Among 11 crystals of space group Pm that contain nitrogen, we look for one with a band gap of 0.4 eV, within 0.1 eV, calculating the band gap with PBEsol in SIESTA for one candidate at a time.

The following table collects the formation energy for each candidate, as obtained in earlier calculations.

| candidate | formation energy (eV/atom) |
|---|---|
| Ge3Sn3N8 | 0.06 |
| Ta4W2CN5 | −1.13 |
| Al5InP4N2 | −0.59 |
| Zr3Si3N8 | −1.41 |
| In3P2N | −0.09 |
| Na2H2IN | −0.51 |
| AlIn2P2N | −0.27 |
| Al3Ga3As5N | −0.41 |
| Hf5GeN8 | −1.55 |
| Hf3Si3N8 | −1.48 |
| Ti3Si3N8 | −1.46 |

In earlier results for crystals of space group Pm that contain nitrogen, candidates with a higher formation energy mostly had a smaller band gap, so we let the formation energy steer the search.

For Na2H2IN, the first candidate, we obtain 0.0 eV. The result falls short of the target, which points to a lower formation energy. We therefore take Al5InP4N2 (−0.59 eV/atom) and obtain 0.4 eV. This meets the target of 0.4 eV within the tolerance, so the search ends with this crystal.